We want to find the biaxial strain in the (001) plane at which GeO2 (rutile) has a shear modulus of 137.63 GPa, give or take 1.00 GPa. The runs use PBEsol in Quantum ESPRESSO. The settings available for a run are -1.5, 0, +1.5 and +3 %, and nothing in between.

We start at 0 % and get 132.45 GPa.

Since the result falls short and a single run shows no direction, we check −1.5 % as well. There the value is 137.50 GPa.

The result falls within the tolerance, which completes the search.